Take HfO2 (P4_2/nmc). We change its pressure until the birefringence is -0.1037, within 0.0010. The calculations are r2SCAN, done in the unnamed code. Nothing between the listed points is computed. The available settings are 0, 2, 4 and 8 GPa.

Start with 0 GPa. The value comes out at -0.1113. At the extreme setting used first, the computed value is too low. The remaining settings lie on a single side, and 4 GPa is taken next. It gives -0.0995. Use the last two points for a linear estimate. That gives about 2.6 GPa. The available setting nearest to it is 2 GPa, with -0.1042. That result falls inside the tolerance. The search ends here, with three runs in total.

All the runs are collected in the table that follows. The order is the order in which they were made.

```
pressure (GPa)  birefringence, extraordinary less ordinary index
0                                                        −0.1113
4                                                        −0.0995
2                                                        −0.1042
```